We want to find the pressure at which ZnSe (zinc blende) has a minimum direct gap of 2.869 eV, give or take 0.006 eV. To get there, we run mBJ in VASP. The geometries come from an earlier relaxation with PBEsol. We can only run it at 0, 0.5, 1, 1.5 and 2 GPa, so those are the settings to pick from.

First try: 1.5 GPa, which gives 2.947 eV. That's too high, and from one run we can't tell which way to go, so we try 1 GPa. It gives 2.921 eV. A linear estimate based on the last two runs says about 0.00 GPa. The nearest setting we have is 0 GPa, giving 2.868 eV. This result meets the target within the tolerance, and with three runs made, we're finished.